## Density of AlAgO2 (P6_3/mmc) as a function of biaxial strain in the (0001) plane

WC calculations in SIESTA locate the biaxial strain in the (0001) plane that gives AlAgO2 (P6_3/mmc) a density of 6.090 g/cm³, within 0.020 g/cm³. The available runs cover 0, +1.5, +3 and +4.5 % and no settings in between.

A first calculation at 0 % returns 6.238 g/cm³.

The current result is too high, and stretching a crystal usually lowers its density. The search therefore tries +1.5 % next and obtains 6.079 g/cm³.

This lies within the tolerance around the target of 6.090 g/cm³, so the search stops after two runs.

Between the calculated points, the value reaches exactly 6.090 g/cm³ at roughly +1.40 %.